## A target band gap among crystals that contain mercury

The task is to identify which of 8 crystals that contain mercury reaches a band gap of 0.51 eV within 0.02 eV. Calculations with WC in GPAW treat one candidate at a time. All calculations start from structures relaxed beforehand with PBEsol.

For all candidates, the mean atomic mass is already available, as listed below.

```
candidate   structure  mean atomic mass (u)
Hg2SeS           P3m1                   128
GaInHgTe4        Aem2                   128
MnHgTe2            Cm                   128
HgSnPbS3         P3m1                   104
ZnHgSe2        P6_3mc                   106
MgCd2HgSe4         Cm                    96
Cd4HgS5          Imm2                    81
Hg4Te2SeS          Cm                   146
```

For crystals that contain mercury, earlier results indicate that the mean atomic mass and the band gap mostly move in opposite directions: a higher mean atomic mass tends to accompany a smaller value of band gap. The choice of candidates follows this. Starting with GaInHgTe4, the band gap is found to be 0.25 eV. Because the result is too low, HgSnPbS3 is calculated next. Its mean atomic mass of 104 u is lower, and it yields 0.00 eV. The calculation for HgSnPbS3 did not bring the result closer to the target, which shows that factors other than the mean atomic mass play a part. The search goes on. Because the result is too low, Cd4HgS5 is calculated next. Its mean atomic mass of 81 u is lower, and it yields 0.62 eV. Too high a value calls for a higher mean atomic mass, so MgCd2HgSe4 (96 u) follows. It gives 0.52 eV. This crystal matches the target 0.51 eV, so the search stops here after four runs.